Our question is this: which biaxial strain in the (0001) plane brings the band gap of La2LuYO6 (P3m1) to 3.162 eV, to within 0.008 eV? To find out, we run calculations with PBEsol in ABINIT 10.8.3. Only the settings -3, -2, -1 and 0 % can be used for the runs, so we have to pick from this list.

For a start, we try 0 %, which gives 3.312 eV.

Here is what we know so far: the first run used the end of the range, and its value is too high. The remaining settings all lie on one side of it. Trying -1 % next, we get 3.282 eV.

That was the right direction, but we are still short of the target. Going on to -2 % gives 3.235 eV.

If we draw a straight line through the last two results, it hits the target at about -3.6 %. We run the nearest available setting, -3 %, and get 3.157 eV.

This result is within the tolerance, and we are done after four runs.